To find the pressure at which the minimum direct gap of AlBN2 (P3m1) comes to 6.25 eV, give or take 0.01 eV, I did a series of mBJ runs in VASP 6.6.1. All structures come from an earlier relaxation with PBEsol. Runs are possible at 0, 2, 4 and 8 GPa and at no other settings.

Starting at 0 GPa, I get 6.00 eV. The next run uses 4 GPa and gives 6.13 eV. I chose it because the first run, made at the extreme setting, gave a result that was too low, so only settings on one side were left. From a linear estimate over the last two runs, the target should be near 7.7 GPa. The nearest setting I can use is 8 GPa: 6.26 eV. That is within the tolerance, so the search ends here.